Calculations with PBE+D3(BJ) in VASP 6.6.1 are used to determine the share of Se replaced by S at which WMo3Te2Se6 (Pm) reaches a mean nearest-neighbour distance of 2.499 Å, allowing a deviation of 0.005 Å. Calculations are available only at 0, 33.3, 50, 83.3 and 100 %, so the answer can be given only in terms of these settings.

A first calculation at 50 % gives a value of 2.484 Å. The value lies below the target, but one run alone cannot show which way to go, and a second run at 83.3 % therefore follows. It gives 2.461 Å. Drawing a straight line through the two most recent runs places the target at roughly 28 %, so the next run is made at the nearest available setting, 33.3 %, and gives 2.497 Å. Since this agrees with the target of 2.499 Å within the tolerance, no further runs are needed.